Target: a longitudinal speed of sound of 7.6 km/s, within 0.1 km/s, among 10 crystals of space group P-3m1. Calculations are SevenNet-l3i5 in SevenNet, one candidate per run.

From earlier calculations I already have the volume per atom of each candidate:

| candidate | volume per atom (Å³) |
|---|---|
| Ba2CaTa3O9 | 13.753 |
| ZnCd2F6 | 12.866 |
| ZrVN2 | 10.823 |
| Ba3Zr2SnO9 | 15.136 |
| Sc2InN3 | 12.033 |
| Pb3Te2S | 32.463 |
| CoAgAs2 | 17.307 |
| Sc2GaN3 | 10.944 |
| MnPd9Pt2 | 15.284 |
| BaSr2O3 | 19.049 |

Previous results for crystals of space group P-3m1 link a larger volume per atom with a lower longitudinal speed of sound in most cases, and I choose the next candidate with that in mind. Candidate 1 is Sc2InN3. Result: 7.4 km/s. That falls short, so I went to a smaller volume per atom with Sc2GaN3 (10.944 Å³): 7.6 km/s. That matches 7.6 km/s within tolerance, so I have my crystal.